Search among 12 crystals that contain tungsten for one with a formation energy of −0.621 eV/atom, with a tolerance of 0.010 eV/atom. The formation energy of each candidate is calculated in turn, with PET-OMat-S+D3(BJ) in UPET. From earlier runs, the mean nearest-neighbour distance of each candidate is as follows.

```json
[
  {"candidate": "ZrAg2WS4", "structure": "P3m1", "mean nearest-neighbour distance (Å)": 2.468},
  {"candidate": "W3MoTe3Se4S", "structure": "Pm", "mean nearest-neighbour distance (Å)": 2.551},
  {"candidate": "WMoTeS3", "structure": "Pm", "mean nearest-neighbour distance (Å)": 2.451},
  {"candidate": "WSeS", "structure": "P6_3mc", "mean nearest-neighbour distance (Å)": 2.452},
  {"candidate": "W2TeSe3", "structure": "P-6m2", "mean nearest-neighbour distance (Å)": 2.585},
  {"candidate": "W2TeSe3", "structure": "Pmc2_1", "mean nearest-neighbour distance (Å)": 2.567},
  {"candidate": "WMoSe4", "structure": "Pmma", "mean nearest-neighbour distance (Å)": 2.530},
  {"candidate": "WSeS", "structure": "P3m1", "mean nearest-neighbour distance (Å)": 2.465},
  {"candidate": "W2SeS3", "structure": "P2_1/m", "mean nearest-neighbour distance (Å)": 2.428},
  {"candidate": "WSeS", "structure": "P-3m1", "mean nearest-neighbour distance (Å)": 2.472},
  {"candidate": "WSe2", "structure": "P6_3/mmc", "mean nearest-neighbour distance (Å)": 2.535},
  {"candidate": "WMoTeSe3", "structure": "Pmn2_1", "mean nearest-neighbour distance (Å)": 2.562}
]
```

Among crystals that contain tungsten, a larger mean nearest-neighbour distance has mostly gone with a higher formation energy in earlier results, so the choice is made with that in mind. A first calculation on WSe2 returns −0.556 eV/atom. Too high. Next is WMoSe4, which has a smaller mean nearest-neighbour distance (2.530 Å), giving −0.619 eV/atom. Close enough to −0.621 eV/atom. This crystal is the one, found after two runs.